### Exercise: screening crystals of space group P-3m1 that contain tellurium by minimum direct gap

Problem: among 8 crystals of space group P-3m1 that contain tellurium, find one with a minimum direct gap within 0.1 eV of 1.0 eV. Method: r2SCAN+rVV10, in the unnamed code, calculating one candidate after another.

From earlier calculations we already know the formation energy of every candidate. These values are collected in the following table.

```
candidate   formation energy (eV/atom)
Sc2Ge2Te5                       −0.768
Sc4GeTe7                        −1.156
SnPb2Te2Se                      −0.475
Y2Ge2Te5                        −0.883
CdSb4Te7                        −0.181
Ge2Sb2Te5                       −0.086
GeBi4Te7                        −0.225
PbSb4Te7                        −0.187
```

For crystals of space group P-3m1 that contain tellurium, earlier results suggest that the minimum direct gap tends to be smaller when the formation energy is higher. We let this guide the search.

The first candidate is Sc4GeTe7, and its minimum direct gap comes out as 1.2 eV. Too high. We therefore choose Y2Ge2Te5, whose formation energy is higher (−0.883 eV/atom), and find 1.0 eV. The result fits the target of 1.0 eV, so this is the crystal we wanted. In all, the search took two runs.